### Finding the strain along [0001] under uniaxial stress that gives ZnHg6Te6Se (R3m) a chosen density

Sought: the strain along [0001] under uniaxial stress at which ZnHg6Te6Se (R3m) has a density of 7.83 g/cm³, within 0.01 g/cm³. Calculations with Stillinger-Weber in LAMMPS. Only the settings -1, 0, +1 and +2 % are available for runs.

First run at 0 % gives 7.86 g/cm³. +2 % comes next, because the value is too high and stretching a crystal usually lowers its density. It yields 7.80 g/cm³. The last two runs, joined by a straight line, put the target near +1.0 %. At +1 %, the closest setting available: 7.83 g/cm³. The search is complete after three runs, as this result lies within tolerance.